## Finding the biaxial strain in the (001) plane that gives Si3Sn (P-4m2) the wanted volume per atom

Our question is this: which biaxial strain in the (001) plane brings the volume per atom of Si3Sn (P-4m2) to 22.98 Å³, to within 0.04 Å³? To find out, we run calculations with LDA in the unnamed code. The available settings are -1.6, -0.8, 0, +0.8 and +1.6 %, and runs can only be done at these values.

The first run, at -1.6 %, gives 22.34 Å³. The value so far is too low. Since stretching a crystal usually gives it more volume, the next run uses 0 %, and it gives 22.76 Å³. The linear estimate from the last two runs is about +0.84 %. The closest setting we can use is +0.8 %, which gives 22.97 Å³. That is close enough to the target of 22.98 Å³, so the search stops here after three runs.